Density of NaMgAs (P4/nmm) as a function of biaxial strain in the (001) plane

The aim was to find the biaxial strain in the (001) plane for which the density of NaMgAs (P4/nmm) equals 2.997 g/cm³ within 0.005 g/cm³. All runs used PBEsol in Quantum ESPRESSO 7.5. Calculations are available only at the following settings: -2.25, -1.5, -0.75 and 0 %.

The first run, at 0 %, gives 2.966 g/cm³. It is known that stretching a crystal usually lowers its density. As the value so far was too low, the search moved to -0.75 %, where the result was 2.997 g/cm³. At -0.75 %, the result of 2.997 g/cm³ lies within the tolerance, and the search ends after two runs.